At what biaxial strain in the (110) plane does the in-plane stress of Sn (diamond) reach -0.69 GPa, within 0.10 GPa? Calculations with HSE06 in the unnamed plane-wave code were used to find out. Calculations are available only at the following settings: -1, -0.5, +0.5 and +1 %.

At -0.5 %, the starting point, the result is -0.47 GPa. The value so far is too high. Since more stretching needs more tensile stress, the next setting to try is -1 %, which gives -0.96 GPa. The search ends without a match. Settings -1 % and -0.5 % sit next to each other and bracket the target of -0.69 GPa, yet both miss it by more than the tolerance. Of the two, -0.5 % comes closest at -0.47 GPa, and linear interpolation puts the target at roughly -0.72 %.